To identify which of 13 films that contain gallium has an ionisation energy of 4.89 eV within 0.06 eV, we calculate the candidates one at a time with PBE in CP2K 2026.2. A relaxation with LDA provides the crystal structures used here. The table below lists the band gap of each candidate from earlier calculations.

| candidate | crystal structure | film | band gap (eV) |
|---|---|---|---|
| Ga3AlN4(010) | Cm | 7.9 Å | 2.09 |
| GaInSb2(11-20) | P3m1 | 8.8 Å | 0.96 |
| Al2Ga3As2P3(11-20) | R3m | 3.9 Å | 1.87 |
| Li3AlGa2O6(100) | C2/m | 12.9 Å | 2.23 |
| GaAlP2(11-20) | P3m1 | 9.6 Å | 1.70 |
| AgGaS2(110) | I-42d | 5.9 Å | 1.74 |
| AlGaInN3(001) | P2_1 | 9.8 Å | 1.73 |
| ScGaN2(11-20) | R-3m | 9.3 Å | 1.21 |
| GaInSbAs(11-20) | R3m | 4.3 Å | 1.39 |
| GaSb(110) | zinc blende | 17.1 Å | 0.50 |
| Ga2In2As3P(11-20) | R3m | 10.2 Å | 0.81 |
| Ga2InAs3(100) | Imm2 | 8.1 Å | 1.01 |
| GaCuSe2(110) | I-42d | 7.8 Å | 1.21 |

In earlier results for films that contain gallium, the ionisation energy is mostly higher where the band gap is larger. This guides which candidate we examine next.

1. The first candidate, GaInSb2(11-20), gives 4.74 eV.
2. This is too low, so we turn to a crystal with a larger band gap: Ga2InAs3(100), with 1.01 eV, gives 4.90 eV.

The result identifies this crystal as the one sought.